Volume per atom among crystals of space group P-31c that contain fluorine

We looked for a crystal among 12 crystals of space group P-31c that contain fluorine whose volume per atom is 11.14 Å³, with a tolerance of 0.20 Å³. Each candidate was calculated in turn with PBE+U in VASP 6.6.1. For every candidate the mean atomic mass is already known, and we list it here.

```
candidate  mean atomic mass (u)
BaLiFeF6                  34.90
LiFePbF6                  42.66
CaVAgF6                   34.76
MgNiAgF6                  33.87
ZnTlCoF6                  49.19
BaVAgF6                   45.57
SrVAgF6                   40.05
AlTlNiF6                  44.89
CrCdAgF6                  42.92
LiMgNiF6                  22.66
LiZnCrF6                  26.48
VZnAgF6                   37.58
```

Previous results for crystals of space group P-31c that contain fluorine suggest that the mean atomic mass and the volume per atom tend to rise together: a higher mean atomic mass mostly means a larger volume per atom. We let this guide our choice.

We started with LiMgNiF6, which gives 10.61 Å³.

This is lower than we want, so we went to LiZnCrF6, whose mean atomic mass of 26.48 u is higher. We get 11.17 Å³.

This matches 11.14 Å³ within the tolerance, so the search is over.